At which strain along [001] under uniaxial stress does the minimum direct gap of LiGaO2 (P4/mmm) reach 2.51 eV, within 0.02 eV? To answer this I ran calculations with HSE06@PBE in GPAW 26.7.0. For the structures themselves, I relied on an earlier relaxation with PBE. Runs are possible only at the following settings: -3, -2, -1 and 0 %.

At 0 %, the first calculation gave 2.35 eV. −1 % was tried next, because the first run, made at the end of the range of settings, gave a value that was too low and left candidates on one side only. It gave 2.50 eV. As this is within the tolerance, no further runs were needed. The search took two runs in total.